The in-plane stress of TiH2 (I4/mmm) is to be brought to 0.300 GPa, within 0.070 GPa, by choice of the biaxial strain in the (110) plane. Runs at several settings are calculated with PBEsol in Quantum ESPRESSO 7.5. Only the settings -1, -0.5, +0.5 and +1 % can be used for the runs.

First, +1 % is tried. This gives 0.486 GPa.

It is known that more stretching needs more tensile stress. With the current value too high, the search was therefore moved to +0.5 %, which gave 0.320 GPa.

This result is accepted, as it falls within the tolerance of the target. The search required two runs.